Which of the crystals that contain calcium has the effective hole mass we are after

Which of the 11 crystals that contain calcium has an effective hole mass of 0.204 mₑ, give or take 0.030 mₑ? I checked one candidate at a time with r2SCAN calculations in VASP. The table below collects the band gap of the candidates from earlier calculations.

| candidate | structure | band gap (eV) |
|---|---|---|
| CaGe2O5 | C2/c | 3.36 |
| SrCaZr2O6 | I-42m | 4.32 |
| SrCa2As2 | P-3m1 | 1.90 |
| Ca3SeO2 | P-3m1 | 1.74 |
| CaSiO3 | cubic perovskite | 4.81 |
| SrCaSi | Pnma | 0.68 |
| Ca2Mg4Se3S3 | P2/c | 2.91 |
| CaMg2PN | P4/mmm | 0.64 |
| CaTiN2 | I-42d | 3.03 |
| Ca2MgO3 | P-3m1 | 4.56 |
| CaZr2PbO6 | Cmmm | 3.40 |

The guide here was a trend from earlier results for crystals that contain calcium, in which a larger band gap mostly comes with a larger effective hole mass.

1. CaGe2O5 came first and gave 2.658 mₑ.
2. Since the result was too high, I moved to a crystal with a smaller band gap, CaMg2PN (0.64 eV), and got 0.203 mₑ.

That puts it within the tolerance, so I stopped the search with this crystal.